### Search over biaxial strain in the (0001) plane for a set volume per atom of TiMnO3 (R3c)

The question is which biaxial strain in the (0001) plane brings the volume per atom of TiMnO3 (R3c) to 11.180 Å³, within 0.040 Å³. Calculations with rigid-ion Morse in LAMMPS 22 Jul 2025 answer it. The available settings are -3, -1.5, 0, +1.5 and +3 %. No others can be run.

The first run, at 0 %, gives 10.753 Å³. The value so far is too low. It is known that stretching a crystal usually gives it more volume. This points to +1.5 %. The run there gave 10.953 Å³.

A straight line through the last two results points to roughly +3.2 %. The next run uses +3 %, the nearest setting. It yields 11.162 Å³. This is close enough to 11.180 Å³. The search is complete.

Run log, in order of execution:

| strain (%) | volume per atom (Å³) |
|---|---|
| 0 | 10.753 |
| 1.5 | 10.953 |
| 3 | 11.162 |